### Finding among crystals of the Cu3Au type a crystal with a given Debye temperature

The aim is to find, among 15 crystals of the Cu3Au type, a crystal with a Debye temperature of 435 K, accepted within 10 K. Each candidate is calculated separately with r2SCAN, using the unnamed code. The mean atomic mass of each candidate is already known and is listed below.

```
candidate  mean atomic mass (u)
TiAl3                     32.20
ScIn3                     97.35
TaPt3                    191.55
Fe3As                     60.61
YAl3                      42.46
YGa3                      74.52
PtIr3                    192.94
YIn3                     108.34
Ni3Pd                     70.62
Cu3Pt                     96.43
Ag3Au                    130.15
RhRu3                    101.53
Zn3Mo                     73.02
PdPt3                    172.91
La3In                    132.89
```

In earlier results for crystals of the Cu3Au type, the Debye temperature mostly falls as the mean atomic mass rises, so that a higher mean atomic mass goes with a lower Debye temperature. The candidates are chosen accordingly.

The first crystal to be calculated is La3In, and the result is 175 K. Since the value is too low, a candidate with a lower mean atomic mass is chosen next. This is YAl3, whose mean atomic mass is 42.46 u, and its result is 529 K. By a straight line through the two latest results, the target lies near a mean atomic mass of 66.47 u. So next is Ni3Pd, at 70.62 u: 437 K. That meets the target of 435 K within the tolerance, and the search stops after three runs.